Calculations with PBE+D3(BJ) in VASP are used to answer one question: at which strain along [001] under uniaxial stress does BiSbTeSe2 (C2/m) reach a minimum direct gap of 0.255 eV, within 0.005 eV? The choice is restricted. Runs are possible at -3, -2, -1 and 0 %, and not at values in between.

Our first run is at -1 %. It yields 0.242 eV.

Too low. Since one run gives no direction, the next run is at 0 %, and it yields 0.255 eV.

That value is near enough to the target, so we stop after two runs.